## Screening crystals of space group P-4m2 by band gap

I look for a band gap of 1.0 eV, within 0.1 eV, among 8 crystals of space group P-4m2. Each candidate is calculated separately with B3PW91 in PySCF. The structures were relaxed beforehand with r2SCAN.

I already have the mean atomic mass for each candidate. It is listed here:

```
candidate   mean atomic mass (u)
SiGeSn2                       85
AlGaIn2P4                     56
AlGaIn2As4                    78
Cd2TeS                        96
Si2GeSn                       62
AlGaIn2N4                     48
AlGaIn2Sb4                   102
B2SbP                         44
```

I rely on a trend seen in earlier results for crystals of space group P-4m2: a higher mean atomic mass usually means a smaller band gap.

AlGaIn2As4 comes first. It gives 1.4 eV.

The result is above the target, so the next pick has a higher mean atomic mass. That is Cd2TeS, with 96 u, and it gives 1.6 eV.

Cd2TeS went the wrong way, contrary to the rule of thumb. The mean atomic mass does not decide everything. The search goes on. Since the value lay above the target, the next candidate was AlGaIn2Sb4, which has a higher mean atomic mass of 102 u, and its calculation returned 1.1 eV.

This is the crystal I was looking for.